# Screening crystals of space group R3m for a target elastic constant C13

The question is which of 9 crystals of space group R3m has an elastic constant C13 of 90.74 GPa, within 5.00 GPa. The elastic constant C13 is calculated with PBEsol in the unnamed plane-wave code, one candidate at a time. Previous calculations have already provided the volume per atom of all candidates, as shown here:

```
candidate	volume per atom (Å³)
In4CdSb4S	32.76
Hf2CoCuGe2	16.45
Ge2SnN4	11.07
Mg2Zn2Te3Se	28.98
Li3TaSe3S	29.20
Al3Ga2As5	22.77
TiMoN	11.94
Ta2GaC	13.95
Ca2ClF3	16.52
```

What helps in picking candidates is that, for crystals of space group R3m, earlier results mostly pair a larger volume per atom with a lower elastic constant C13. For In4CdSb4S, the first one tried, the elastic constant C13 is 26.13 GPa. Too low. A smaller volume per atom should help, so Al3Ga2As5 is next, with a volume per atom of 22.77 Å³, and it gives 35.90 GPa. That is too low, so the next candidate should have a smaller volume per atom: Hf2CoCuGe2, with 16.45 Å³. It gives 93.15 GPa. So this crystal is the one, found after three runs.